## Matching a wanted mean nearest-neighbour distance within crystals that contain oxygen

Among 13 crystals that contain oxygen, we look for a mean nearest-neighbour distance of 2.243 Å within 0.010 Å, calculating one candidate after another with SevenNet-l3i5 in SevenNet. The table below lists the mean atomic mass of each candidate, which is already known:

```
candidate         structure  mean atomic mass (u)
Ba2YTaO6              Fm-3m                  64.1
Ba2LiReO6             Fm-3m                  56.4
BaTiO3                 Amm2                  46.6
LaGa2BiO6            P4/mmm                  58.3
NbAlO4               P2_1/c                  30.6
SrZrO3               P4/mbm                  45.4
Ga2SiGeO7                Cm                  32.0
AlInO3     cubic perovskite                  38.0
Sr2ZrTiO6              Pmna                  41.0
ScInCdO4                R3m                  48.0
KRu2BiO6             P4/mmm                  54.6
HfNbO4                 R-3m                  55.9
SrGeO3     cubic perovskite                  41.6
```

In earlier results for crystals that contain oxygen, the mean atomic mass and the mean nearest-neighbour distance mostly rose together, with a higher mean atomic mass matching a larger mean nearest-neighbour distance. This informs which candidate comes next.

First, BaTiO3: the result is 2.070 Å. Too low. The next choice is LaGa2BiO6, whose mean atomic mass of 58.3 u is higher, and its result is 2.111 Å. Since the value is below the target, we turn to Ba2YTaO6, with a higher mean atomic mass of 64.1 u. It returns 2.240 Å. This crystal falls within the tolerance and is therefore the match. The search took three runs.